In this exercise we ask at which pressure the mean nearest-neighbour distance of ZnAg2SnS4 (I-4) reaches 2.325 Å, within 0.006 Å. We answer it with LC-ωPBE calculations in the unnamed plane-wave code. The available settings are limited to 0, 2, 4 and 8 GPa.

At 0 GPa, the first calculation gives 2.384 Å. So far the result is too high. Here it helps that pressure usually brings the atoms closer together. Following that, we move to 2 GPa, which gives 2.362 Å. A linear estimate from the last two runs puts the target at roughly 5.4 GPa. The nearest setting we can use is 4 GPa, which gives 2.343 Å. Still short of the target after a step in the right direction. We try 8 GPa, further on, and get 2.311 Å. The target of 2.325 Å lies between the results for 4 GPa and 8 GPa, which are neighbours among the available settings, but neither result is within the tolerance. The closest is 8 GPa, with 2.311 Å. A straight line between the two results would reach the target at about 6.2 GPa.